### A search of crystals that contain silicon for a given minimum direct gap

The task is to find, among 13 crystals that contain silicon, one with a minimum direct gap of 4.757 eV ± 0.200 eV. Candidates are calculated one after another with SCAN in VASP 6.6.1. The structures used here had been relaxed beforehand with a different method, r2SCAN. For every candidate, the mean atomic mass is known in advance:

| candidate | structure | mean atomic mass (u) |
|---|---|---|
| Si3Ge | Pmma | 39.2 |
| MgZn2CdSi2O8 | C2 | 32.3 |
| MgSiO3 | R3c | 20.1 |
| Si7Ge | Cm | 33.7 |
| ZrHfSiO6 | P3m1 | 43.8 |
| TiSiC2 | P3m1 | 25.0 |
| Si3GeO8 | P2/m | 23.7 |
| SiGeO4 | P2_1/c | 27.5 |
| HfSiO4 | P2 | 45.1 |
| Si2CO6 | C222 | 18.2 |
| SiGeO4 | Ima2 | 27.5 |
| SiGe | wurtzite | 50.4 |
| SiO2 | P6_222 | 20.0 |

The choice of candidates is guided by a trend seen in earlier results for crystals that contain silicon: where the mean atomic mass is higher, the minimum direct gap is mostly smaller. The first run is for MgSiO3 and gives 6.428 eV. The value is too high, so the search turns to a higher mean atomic mass: SiGeO4 (P2_1/c), at 27.5 u, gives 3.802 eV. Assuming a linear relation through the last two results, the target corresponds to a mean atomic mass of about 24.8 u. The remaining candidate closest to this is TiSiC2, with a mean atomic mass of 25.0 u, and it yields 1.649 eV. The rule of thumb fails for TiSiC2, whose result moved away from the target. The mean atomic mass is not all that counts, and further candidates are tried. Because the last result falls short of the target, Si3GeO8 is taken next for its lower mean atomic mass of 23.7 u. Its result is 4.701 eV. The deviation is within the tolerance. The crystal sought has therefore been found after four runs.